We want the biaxial strain in the (0001) plane at which WS2 (P6_3/mmc) has a volume per atom of 17.1 Å³, give or take 0.1 Å³. To find it we run PBE+D3(BJ) calculations with the unnamed plane-wave code. We're limited here, because the only settings available for a run are -2.4, -1.2, 0, +1.2 and +2.4 %.

We start at 0 %, which gives 17.4 Å³. What we have so far is too high. Physics helps here: stretching a crystal usually gives it more volume. Following that, the next setting is -2.4 %, and it gives 16.7 Å³.

A straight line through the last two runs reaches the target at about -1.0 %. The nearest setting we can use is -1.2 %, and it gives 17.1 Å³. That is close enough, and with three runs made the search is finished.